The target is a lattice parameter a of 3.920 Å for AlGaIn2S6 (P-6m2), within 0.002 Å, and the setting to be found is the pressure. All runs use PET-OMAD-S in UPET. Only the settings 0, 0.5, 1 and 2 GPa can be used for the calculations.

Starting at 1 GPa, the calculation gives 3.934 Å. The value so far is too high. Since pressure usually shortens the lattice parameters, the next run moves to 2 GPa, which gives 3.919 Å. This meets the tolerance, and no further runs are needed. An interpolation between the runs gives about 1.933 GPa as the setting for exactly 3.920 Å.